## Tuning the uniaxial stress of GeS (R3m) by strain along [0001] under uniaxial stress

Target: uniaxial stress of 0.8 GPa for GeS (R3m), within 0.1 GPa. Setting to vary: strain along [0001] under uniaxial stress. Calculations with PBEsol in VASP 6.6.1. The available settings are -2, -1, +1 and +2 %. Nothing in between can be run.

First calculation at +1 % gives 0.5 GPa. +2 % is next, because more stretching needs more tensile stress and the value so far is too low. It gives 0.9 GPa. This is within the tolerance of the target. The search ends.